## Search for a chosen formation energy among crystals of three elements

Calculations with PBE+U in VASP search 12 crystals of three elements for a formation energy of −1.908 eV/atom, within 0.100 eV/atom. One candidate is calculated at a time.

Earlier calculations provide the volume per atom of all candidates. They are collected in the table below.

| candidate | structure | volume per atom (Å³) |
|---|---|---|
| GdCuO2 | Ibam | 14.1 |
| V3MnF14 | C2/m | 16.1 |
| LiCoO2 | Fd-3m | 8.1 |
| TaV2O6 | P4_2nm | 11.1 |
| K2Mn6O7 | P4_2/mnm | 14.8 |
| EuPt3As | P4/nmm | 19.6 |
| Sr3Eu2Ga9 | R-3m | 24.2 |
| Cr2RuO6 | P4_2/mnm | 10.5 |
| GdGaSn2 | I-42d | 26.0 |
| Eu3Ni6Si2 | Im-3m | 16.5 |
| Rb4Fe2O5 | C2/c | 21.0 |
| CdFe6O8 | I4/m | 11.2 |

In crystals of three elements, the volume per atom and the formation energy mostly rise together, as earlier results show. Those with a larger volume per atom thus tend to have a higher formation energy. This guided the search.

1. The first candidate is GdCuO2. Its formation energy is −2.351 eV/atom.
2. This lies below the target. A larger volume per atom is needed. Eu3Ni6Si2 has 16.5 Å³ and gives −0.321 eV/atom.
3. A linear estimate from the last two results gives a volume per atom of about 14.6 Å³. The closest remaining crystal is K2Mn6O7, at 14.8 Å³. Its result is −1.873 eV/atom.

K2Mn6O7 meets the target with −1.873 eV/atom. The search took three runs.